## Finding the strain along [001] under uniaxial stress that gives Sr2TiRuO6 (I4/m) a chosen density

Which strain along [001] under uniaxial stress gives Sr2TiRuO6 (I4/m) a density of 5.832 g/cm³ within 0.007 g/cm³? Runs with PBEsol in VASP answer this. Of all settings, only -1.5, 0, +1.5 and +3 % can be used for runs.

At 0 % the value is 5.889 g/cm³. +3 % comes next, because the value is too high and stretching a crystal usually lowers its density. It yields 5.816 g/cm³. The target lies between the results at 0 % and +3 %, so next +1.5 %: 5.853 g/cm³. Between +1.5 % and +3 % the result passes 5.832 g/cm³, but neither setting is close enough. Best available: +3 %, 5.816 g/cm³. Estimated crossing by linear interpolation: about +2.4 %.

The runs described above, in order:

```
strain (%)  density (g/cm³)
0                     5.889
3                     5.816
1.5                   5.853
```